## Progress on adjusting pressure to bring the change in volume per atom of GeBi2Te2S2 (I-4m2) to a target value

Using r2SCAN in the unnamed plane-wave code, we search for the pressure that brings the change in volume per atom of GeBi2Te2S2 (I-4m2) to -3.82 %, accepting any result within 0.40 %. Only the settings 2, 4, 6 and 8 GPa are available for runs.

A first run at 6 GPa yields -9.29 %. This is too low. A single run says nothing about which way the value moves, so we tried 2 GPa as well and got -3.71 %. That result falls inside the tolerance, and the search ends after two runs.